## Screening of crystals that contain yttrium for a target density

Target: a density of 3.652 g/cm³ within 0.200 g/cm³, among 14 crystals that contain yttrium. Each candidate was calculated individually with PET-OMAD-S using UPET 0.3.1.

Each candidate is listed below with its mean atomic mass, which was available before the search.

```
candidate  structure  mean atomic mass (u)
YAl6GaN8          Pm                    27
YSc4In2N7        R3m                    43
YTaC2           R-3m                    73
Y3In5N8         Cmm2                    60
La3YAl8        P-4m2                    60
YScCu2       Heusler                    65
KYAu10        P6/mmm                   175
Y2ScGaN4        R-3m                    44
YSc2In2N5       I4mm                    48
YSc2Al2N5        R3m                    30
YMg2B6          R-3m                    22
YSc6GaN8          C2                    34
Y6ScAlN8        R-3m                    45
YAlO3           P3m1                    33
```

Within crystals that contain yttrium, earlier results link a higher mean atomic mass to a higher density in most cases. The candidates were chosen on this basis.

For La3YAl8, the first candidate, the calculated density is 4.731 g/cm³. The result is too high. The next candidate, Y6ScAlN8, has a lower mean atomic mass (45 u) and gives 5.671 g/cm³. Against the rule of thumb, Y6ScAlN8 lies further from the target. Other factors than the mean atomic mass evidently matter. The search continues. To lower the result, a candidate with a lower mean atomic mass was selected: YMg2B6, with 22 u. It gives 3.588 g/cm³. The result matches the target of 3.652 g/cm³ within the tolerance, so this is the crystal sought.